# Matching a target shear modulus within crystals that contain scandium

Target: a shear modulus of 79.4 GPa, within 5.0 GPa. Candidates: 13 crystals that contain scandium. I calculate them one by one with PET-OMat-S, in UPET 0.3.1.

I start from the mean nearest-neighbour distances calculated earlier for each candidate.

```
candidate    structure  mean nearest-neighbour distance (Å)
Sc3AlCu2        P4/mmm                                 2.82
Sc3SnC           Pm-3m                                 2.46
Y4MgScOs2         R-3m                                 3.05
Sc3GaN4         P4/mmm                                 2.19
ScWC2         P6_3/mmc                                 2.21
ScGaInN3          C2/c                                 2.19
ScNbSn4           I422                                 2.96
ScAlAs2           P3m1                                 2.52
ScGa2N3           P3m1                                 1.99
YScGaInN4         P2/m                                 2.23
ScInPd2        Heusler                                 2.85
YSc2Ga2InN6         Cm                                 2.20
LiScTe2           R-3m                                 2.96
```

For crystals that contain scandium, I know from earlier results that the shear modulus is mostly lower when the mean nearest-neighbour distance is larger. I pick candidates accordingly.

1. First candidate: Y4MgScOs2. Result: 16.6 GPa.
2. Too low a result was obtained, and the next candidate, Sc3SnC, was picked for its smaller mean nearest-neighbour distance of 2.46 Å. Its result is 79.5 GPa.

This crystal meets the target. Done after two runs.